Searching among crystals of space group Imm2 for a wanted formation energy

Our goal is a formation energy of -0.389 eV/atom, within 0.060 eV/atom, and the candidates are 10 crystals of space group Imm2. Each is calculated separately with PBEsol using the unnamed plane-wave code. The volume per atom of every candidate is already known from earlier calculations, as the following table shows.

```
candidate,volume per atom (Å³)
Mg4Cd4Te3SeS4,27.51
CuSiO3,8.63
Au4Br3Cl,27.04
Hf2Ti2NbC5,11.09
In5SbAs2P2,28.22
Al2In3P5,23.23
SrHfGa2O6,11.15
Y2Sc2GaIn2N7,12.31
Na5LiC6,16.55
SiGeSnPbO8,10.78
```

The choice of candidates is guided by what earlier results show for crystals of space group Imm2, namely that those with a larger volume per atom mostly have a higher formation energy.

1. The search begins with SiGeSnPbO8, which yields -1.658 eV/atom.
2. Being below the target, the result points toward a larger volume per atom, so we calculate Al2In3P5 (23.23 Å³) and find -0.351 eV/atom.

Because this result meets the target of -0.389 eV/atom within the tolerance, this crystal is the one the search was after.